Task: find which of 14 crystals that contain oxygen has a mean nearest-neighbour distance of 2.16 Å, within 0.02 Å. The mean nearest-neighbour distance is calculated for one candidate at a time, with PBE+U in the unnamed code. Candidates and their known mean atomic mass:

| candidate | structure | mean atomic mass (u) |
|---|---|---|
| WMo2O9 | P-3m1 | 43 |
| Zr2TiSiO8 | Cmm2 | 32 |
| PbZrO3 | cubic perovskite | 69 |
| Li3InCo2O6 | C2/m | 29 |
| TiSi2O6 | C222 | 22 |
| SrCaTi2O6 | Pmm2 | 32 |
| SrCaZr2O6 | Cmmm | 41 |
| ScAlCu2O4 | P-3m1 | 33 |
| Ba2TiPbO6 | P4/mmm | 63 |
| Zr2SiGeO8 | Cmm2 | 34 |
| SrCaTi2O6 | Cmmm | 32 |
| TaNbO4 | Cmmm | 56 |
| TiSiO4 | F-43m | 23 |
| PbTiO3 | cubic perovskite | 61 |

For crystals that contain oxygen, earlier results show a trend: those with a higher mean atomic mass mostly have a larger mean nearest-neighbour distance. The search uses this.

Start: PbZrO3, with a mean nearest-neighbour distance of 2.27 Å.

Too high. Next is a crystal with a lower mean atomic mass: Ba2TiPbO6, at 63 u. It gives 2.21 Å.

A straight line through the last two results puts the target at a mean atomic mass of about 58 u. Of those left, TaNbO4 comes nearest (56 u). It gives 2.03 Å.

By a straight line through the last two results, the target lies near 61 u in mean atomic mass. PbTiO3 is closest at 61 u. It gives 2.15 Å.

The target was 2.16 Å. This crystal meets it, so the search stops.